This search looked among 12 crystals of three elements for one with an effective electron mass of 0.153 mₑ, within 0.030 mₑ. Candidates were calculated one after another using LDA in SIESTA 5.4.2. All crystal structures came from an earlier relaxation with PBEsol. The minimum direct gap of each candidate was known from earlier calculations and is listed below.

| candidate | structure | minimum direct gap (eV) |
|---|---|---|
| Rb3ZnCl5 | I4/mcm | 4.2 |
| In2BN3 | P6_3mc | 0.6 |
| KLiO2 | P6_3/mmc | 2.7 |
| Al2InAs3 | I-4m2 | 1.0 |
| HfSnO4 | Pmmm | 1.7 |
| Ge3Sn3N8 | P-6 | 0.8 |
| SrCO3 | Pnma | 4.3 |
| ScSbSe3 | Cc | 0.9 |
| Cs3Ca2Cl7 | I4/mmm | 5.2 |
| Al2CdS4 | spinel | 2.5 |
| Zn3CdTe4 | P6_3mc | 1.1 |
| Sc2AlN3 | R3 | 2.1 |

In earlier results for crystals of three elements, those with a larger minimum direct gap mostly also had a larger effective electron mass, and this trend guided the search.

Cs3Ca2Cl7 was taken as the first candidate. Its effective electron mass was 0.399 mₑ. Since the value was too high, Rb3ZnCl5 was calculated next, as its minimum direct gap of 4.2 eV was smaller. The result was 0.393 mₑ. Being too high, this pointed to a crystal with a smaller minimum direct gap. The choice was KLiO2, with 2.7 eV, and it gave 0.867 mₑ. The result for KLiO2 moved away from the target, against the rule of thumb, so the minimum direct gap was not all that mattered. The search continued. To bring the value down, a smaller minimum direct gap was needed. Ge3Sn3N8, with a minimum direct gap of 0.8 eV, came next and gave 0.170 mₑ. This crystal satisfied the target within the tolerance, and no further candidates were checked.